The question is which biaxial strain in the (001) plane gives SiO2 (rutile) a minimum direct gap of 5.7 eV, to within 0.1 eV. I answered it with PBEsol calculations in Quantum ESPRESSO. Runs are only available at -2, -1, 0, +1 and +2 %.

First run at −1 %, result 5.5 eV. Too low, but one run can't show which way to move. A second run at +1 %: 5.2 eV.

The last two runs, joined by a straight line, put the target near −2.3 %. The closest available, −2 %, gives 5.7 eV. That meets the target of 5.7 eV within the tolerance, so no further runs are needed.

Every run above is in the table below, in the order it was made.

<table>
<tr><th>strain (%)</th><th>minimum direct gap (eV)</th></tr>
<tr><td>−1</td><td>5.5</td></tr>
<tr><td>1</td><td>5.2</td></tr>
<tr><td>−2</td><td>5.7</td></tr>
</table>